Which of these 11 crystals that contain oxygen has a band gap of 1.6 eV, within 0.2 eV? We calculate the band gap one candidate at a time with HSE06 in the unnamed code. We already have the formation energy for all candidates from earlier work, as follows.

```
candidate,formation energy (eV/atom)
BaAl2O4 (P6_322),-3.1670
LuScTa2O8 (I-4m2),-3.1601
MgWO4 (P2/c),-2.4531
Ba2ZnWO6 (Fm-3m),-2.5007
Ba6SiGeO2 (P4/mmm),-1.2962
Ba3MoO6 (C2/m),-2.5711
InAuO2 (P6_3/mmc),-0.9986
Ca3NbVO8 (Cm),-2.9260
YVO4 (I4_1/a),-3.1223
Hf4C3O (Cmmm),-1.4919
ZnCdSn2O6 (R3),-1.4958
```

Earlier results for crystals that contain oxygen show that those with a higher formation energy mostly have a smaller band gap. We use this to guide the choice. Our first calculation, for Ba2ZnWO6, gives 4.6 eV. That is too high, so we moved to a crystal with a higher formation energy: Ba6SiGeO2, at −1.2962 eV/atom. It gives 0.0 eV. A straight line through the last two results puts the target at a formation energy of about −1.7152 eV/atom. Of the candidates left, ZnCdSn2O6 comes closest, with −1.4958 eV/atom, and it gives 2.8 eV. Drawing a straight line through the two latest results, the target should sit at a formation energy of roughly −1.4103 eV/atom. Among those left, Hf4C3O is nearest at −1.4919 eV/atom. Its result is 0.0 eV. Here is where things stand: no remaining candidate has a formation energy between −1.4958 eV/atom and −1.4919 eV/atom, which is the window the results and the search rule point to. The nearest value we found was 2.8 eV, for ZnCdSn2O6. That closes the search.